## Searching point defects in crystals that contain tellurium for a target maximum gap near the Fermi level

Which of 9 point defects in crystals that contain tellurium has a maximum gap near the Fermi level of 0.47 eV, within 0.01 eV? Each candidate is calculated in turn. The calculations use PBEsol in Quantum ESPRESSO. The table below shows the distance to the site's neighbours for each candidate. These values come from earlier calculations.

| candidate | crystal structure | defect | mean distance to neighbours (Å) |
|---|---|---|---|
| PbTe | rock salt | 6.25% Sb | 3.124 |
| Mg2Cd4TeSe5 | P3m1 | Be-doped, cell of 48 atoms | 2.377 |
| NbAu3Te4 | P-43m | Mg-doped, cell of 32 atoms | 2.736 |
| Cd4TeS3 | P-43m | P-doped, cell of 32 atoms | 2.496 |
| GeSb2Te4 | – | 12.5% Si, sheet | 2.867 |
| Rb2Te | antifluorite | Se-doped, cell of 24 atoms | 3.526 |
| Cd2TeS | P3m1 | 12.5% Al | 2.551 |
| Pb2TeS | R-3m | Cl-doped, cell of 28 atoms | 3.155 |
| Zn2HgTe2Se | I-4m2 | Li-doped, cell of 30 atoms | 2.636 |

Earlier results for point defects in crystals that contain tellurium show a trend. Those with a larger distance to the site's neighbours mostly have a larger maximum gap near the Fermi level. This guides the choice. The rule applies only to point defects in crystals that contain tellurium.

The opening candidate is GeSb2Te4 with 12.5% Si, with a result of 0.38 eV.

The result is below the target. So a crystal with a larger distance to the site's neighbours comes next: PbTe with 6.25% Sb, at 3.124 Å. It yields 0.40 eV.

That is too low. The next candidate has a larger distance to the site's neighbours. It is Cl-doped Pb2TeS, with a distance to the site's neighbours of 3.155 Å. It gives 0.48 eV.

This crystal is the one sought. The search ends.